# Searching over the strain along [0001] under uniaxial stress to reach a target density for AlGaSbAs (P3m1)

Our goal was a density of 4.603 g/cm³, within 0.005 g/cm³, for AlGaSbAs (P3m1). The question was which strain along [0001] under uniaxial stress gave this, and we found out by calculation with PBE in VASP. We restricted ourselves to -1.6, -0.8, 0, +0.8 and +1.6 %, because no calculations could be carried out at any other setting.

We began with a run at 0 %, which gave 4.566 g/cm³.

We were too low at this stage. Since stretching a crystal usually lowers its density, we moved to -0.8 %, on the side that should correct this. That run gave 4.590 g/cm³.

A linear estimate from the last two runs put the target near -1.23 %. We used -1.6 %, the closest setting we could take, and obtained 4.613 g/cm³.

The results for -1.6 % and -0.8 % lay on either side of the target of 4.603 g/cm³, but each was outside the tolerance. Because -1.6 % and -0.8 % were adjacent settings, the search stopped here. The nearest result came from -1.6 %, at 4.613 g/cm³. Interpolating linearly, we found that the target would be met at about -1.25 %.